At which biaxial strain in the (010) plane does the mean nearest-neighbour distance of Pd2TeSe3 (P2_1) come to 2.578 Å, within 0.002 Å? The question was answered with PBEsol calculations carried out in SIESTA 5.4.2. Runs are available at -2.25, -1.5, -0.75 and 0 % and at no other settings, which means the setting in question can only be one of these.

The first run, at −2.25 %, gives 2.552 Å.

It is known that stretching a crystal usually moves its atoms apart. With the current value too low, this pointed the search toward −1.5 %, and the run there gave 2.563 Å.

From a straight line through the last two runs, the target should be reached at about −0.48 %. The next run is therefore made at −0.75 %, the nearest setting available, and gives 2.575 Å.

Since the step was in the right direction yet too small, the next setting, 0 %, lies further on. It gives 2.584 Å.

Although 2.578 Å falls between the results of the adjacent settings −0.75 % and 0 %, neither lies within the tolerance, so the search ends without a match. The best available setting is −0.75 %, giving 2.575 Å, and interpolating linearly between the two results gives about −0.50 %.